Looking among films that contain oxygen for one with a given ionisation energy

Which of these 11 films that contain oxygen has an ionisation energy of 7.290 eV, give or take 0.100 eV? One candidate at a time, PBE calculations in VASP answer that. Based on earlier calculations, the candidates have the following band gap:

| candidate | crystal structure | film | band gap (eV) |
|---|---|---|---|
| Mg2ZnO3(100) | C2/m | 19.2 Å | 2.5 |
| MgZnO2(100) | Ama2 | 8.2 Å | 1.9 |
| Si7S12O2(110) | – | 14 Å, O at the surface | 3.1 |
| NaTmO2(001) | I4_1/amd | 5.1 Å | 0.4 |
| Si5Te2O8(001) | – | 9 Å, Te at the surface | 1.5 |
| NbAlO4(010) | Cmmm | 6.6 Å | 2.9 |
| Bi2SeO2(101) | I4/mmm | 7.5 Å | 1.7 |
| LaSO(110) | Cmce | 8.2 Å | 1.9 |
| LiNbO3(10-11) | – | 9 Å, O at the surface | 3.7 |
| Li2NbSbO6(11-20) | R-3 | 5.2 Å | 2.4 |
| LaLuO3(010) | P2_1/m | 5.6 Å | 2.4 |

The choice is guided by a trend seen in earlier results for films that contain oxygen: a larger band gap mostly goes with a higher ionisation energy.

Starting with Si5Te2O8(001), the result is 5.623 eV. That is too low, so a crystal with a larger band gap comes next: Mg2ZnO3(100), whose band gap is 2.5 eV. It gives 5.150 eV. Here Mg2ZnO3(100) breaks the rule of thumb, moving away from the target, so more than band gap matters. To bring the value up, LiNbO3(10-11) is next, as its band gap is larger (3.7 eV). The result is 7.327 eV. Close enough: this is the crystal that was wanted.